The target is a minimum direct gap of 3.12 eV for AlPN2 (single layer), within 0.03 eV. The setting to vary is the biaxial strain in its plane. Each run uses HSE06 in VASP. Before these calculations, the structures had been relaxed with PBE. We can run the calculation at -0.8, 0, +0.8 and +1.6 %, and at no other setting.

First run: at 0 %, the value is 3.30 eV. This is too high. One run does not show which way to go. A second run at +1.6 % gives 2.96 eV. A linear estimate puts the target at about +0.85 %. The closest setting we can use is +0.8 %. This yields 3.13 eV. Target reached: at +0.8 %, the value is 3.13 eV. The search needed three runs.

Below is the complete list of runs, in the order in which they were done.

```
strain (%)  minimum direct gap (eV)
0                              3.30
1.6                            2.96
0.8                            3.13
```